PET-OMAD-S calculations in UPET locate the thickness of a film with (010) faces that gives PtGe2 (Pnnm) a mean nearest-neighbour distance of 2.469 Å, within 0.001 Å. We can run calculations only at 6.2, 9.3, 12.4 and 15.5 Å.

Starting at 12.4 Å, the result is 2.474 Å. That is too high, and one run does not show which way to go, so the second run uses 9.3 Å. It gives 2.469 Å. This lies within the tolerance around the target of 2.469 Å, so the search stops after two runs.